At which strain along [1-100] under uniaxial stress does YScAlInO6 (R3) reach a volume per atom of 12.030 Å³, within 0.008 Å³? I worked this out with PBE calculations in VASP. Keep in mind that the calculations can only be done at -1.5, 0, +1.5 and +3 %.

The run at 0 % came first, with 12.083 Å³. With the current value too high, and given that stretching a crystal usually gives it more volume, the sensible next step was -1.5 %. It produced 12.028 Å³. That was close enough, so the search ended after two runs. An interpolation between the runs places exactly 12.030 Å³ at about -1.45 %.